### Search over share of Sn replaced by Pb for a chosen formation energy of CoSn2 (I4/mcm)

The question is at which share of Sn replaced by Pb the formation energy of CoSn2 (I4/mcm) reaches 0.39 eV/atom, within 0.01 eV/atom. This is answered by calculations with r2SCAN in the unnamed code. Apart from 0, 25, 50, 75 and 100 %, no settings are accessible to the runs.

A first calculation was made at 0 %, giving 0.11 eV/atom. A result that is too low at the edge of the range leaves only one direction open. Accordingly, 50 % was chosen next, giving 0.28 eV/atom.

A straight line through the last two runs reaches the target at about 82 %. The nearest available setting is 75 %, which gives 0.34 eV/atom. A linear estimate from the last two runs puts the target at about 96 %. The closest setting available, 100 %, was used and gives 0.39 eV/atom. With this, the tolerance is satisfied and the search was stopped.